The volume per atom is calculated with r2SCAN in the unnamed plane-wave code for one candidate at a time, until one of 8 crystals of space group Cmcm gives 13.50 Å³ within 0.80 Å³.

The following table gives the mean atomic mass of each candidate, known in advance.

```
candidate  mean atomic mass (u)
ScSi2                     33.71
BaSn                     128.02
BaGe                     104.98
Al3NiCuRu                 50.71
WO3                       57.96
HfTi2AlN                  63.04
BaSe3                     93.56
BaSi                      82.71
```

The choice is guided by a trend seen in earlier results for crystals of space group Cmcm: the mean atomic mass and the volume per atom mostly rise together.

For BaSn, the first candidate, the volume per atom comes out as 39.96 Å³.

Since the value is too high, Al3NiCuRu is calculated next for its lower mean atomic mass of 50.71 u. The result is 12.91 Å³.

With 12.91 Å³, Al3NiCuRu meets the target of 13.50 Å³. In all, two runs were made.